Which of 13 crystals of space group P4/mmm gives a density of 20.769 g/cm³? We accept results within 0.300 g/cm³. Calculations use LDA in VASP, one candidate at a time.

For all candidates, the mean atomic mass is known in advance:

```
candidate  mean atomic mass (u)
AlCo6W                       71
KLiPb2Cl6                    67
Ti2SnPbO6                    52
La2AlRuS6                    60
TiAl2Pt                      74
Ca2ZrHfO6                    45
TiAlCo2                      48
Al2RhIr                      87
Ti2VMoSi8                    39
KLiF2                        21
AuPt                        196
W3MoO12                      52
TaAl2W                      105
```

We pick candidates using earlier results for crystals of space group P4/mmm. In that group, mean atomic masses and densities mostly rise together.

1. For Ca2ZrHfO6, the first candidate, we get 5.570 g/cm³.
2. Below target. The next choice is AuPt, with a higher mean atomic mass of 196 u. Its result is 20.733 g/cm³.

This is the crystal the search was after. It took two runs to find it.